Aim: to find the biaxial strain in the (0001) plane at which the density of Zr2SN2 (P-3m1) reaches 5.55 g/cm³, within 0.02 g/cm³. Method: r2SCAN calculations in VASP. The protocol allows calculations at -1.5, 0, +1.5 and +3 % and at no intermediate or further settings.

The first run is made at +3 % and gives 5.32 g/cm³. At this stage the result is too low, and stretching a crystal usually lowers its density. Setting 0 % is therefore run next. It gives 5.51 g/cm³.

The change was in the right sense but too small. A run further along, at −1.5 %, yields 5.62 g/cm³. No setting meets the tolerance. The target of 5.55 g/cm³ lies between the results for the neighbouring settings −1.5 % and 0 %, but neither result is close enough. The nearer is 0 %, with 5.51 g/cm³. A straight line between the two results reaches the target at about −0.5 %.